Calculations with PET-MAD-S 1.6 in UPET determine which biaxial strain in the (001) plane brings the density of CuAg2Sn (P2_1/m) to 9.51 g/cm³, within 0.01 g/cm³. Runs are possible only at the following settings: 0, +1, +2 and +3 %.

At 0 %, the first calculation yields 9.54 g/cm³. With the result too high, the search turns to the side indicated by physics: stretching a crystal usually lowers its density. Accordingly, +1 % is run next and returns 9.51 g/cm³. This is within the tolerance of the target, and the search stops after two runs.